## Search among films with (11-20) faces that contain arsenic for a set surface energy

We search 10 films with (11-20) faces that contain arsenic for a surface energy of 0.598 J/m², allowing 0.010 J/m². The surface energy of each candidate is computed separately with LDA in CP2K 2026.2. Earlier calculations already provide the mean nearest-neighbour distance for every candidate, listed here.

| candidate | crystal structure | film | mean nearest-neighbour distance (Å) |
|---|---|---|---|
| AlInAs2(11-20) | P3m1 | 4.1 Å | 2.43 |
| Ga2AsP(11-20) | R3m | 3.9 Å | 2.31 |
| AlBBiAs(11-20) | R3m | 5.9 Å | 2.13 |
| Ni2AsP(11-20) | P-6m2 | 3.5 Å | 2.20 |
| GaTlAsP(11-20) | R3m | 8.3 Å | 2.41 |
| CdSnAs2(11-20) | R-3m | 4.0 Å | 2.51 |
| AlGaSbAs(11-20) | R3m | 4.1 Å | 2.44 |
| In2AsP(11-20) | P3m1 | 8.4 Å | 2.53 |
| ZnCoAsBr(11-20) | R3m | 7.0 Å | 2.33 |
| Al3InBAs5(11-20) | R3m | 5.9 Å | 2.30 |

Among films with (11-20) faces that contain arsenic, a larger mean nearest-neighbour distance has mostly gone with a lower surface energy in earlier results, and the search uses this as a guide. The first result, for CdSnAs2(11-20), is 0.487 J/m². Too low. The next choice is AlInAs2(11-20), whose mean nearest-neighbour distance of 2.43 Å is smaller, and its result is 0.600 J/m². This is within the tolerance, so this crystal is the one sought.